### Selecting crystals that contain iron by their density: a worked example

This search goes through 8 crystals that contain iron to find one with a density of 8.736 g/cm³, within 0.200 g/cm³. Candidates are calculated one by one with PBEsol, using the unnamed plane-wave code.

For every candidate, the mean atomic mass is already known. It is listed in the table below.

```
candidate  structure  mean atomic mass (u)
Y2MnFeO6       P-6m2                    38
Fe5Ni2          C2/m                    57
Fe2MoB4         Immm                    36
Fe3P             I-4                    50
FeSO4           Cmcm                    25
LiFeP         P4/nmm                    31
InFeO3           R32                    44
HfFePd6       P4/mmm                   109
```

Earlier results for crystals that contain iron show that those with a higher mean atomic mass mostly have a higher density. This rule guides the choice of the next candidate.

The first calculation is for FeSO4 and gives 3.784 g/cm³. Too low. Following the rule of thumb, we pick Fe5Ni2, with a higher mean atomic mass of 57 u. The result is 8.626 g/cm³. The result lies within the tolerance around the target, which makes this crystal the answer to the search.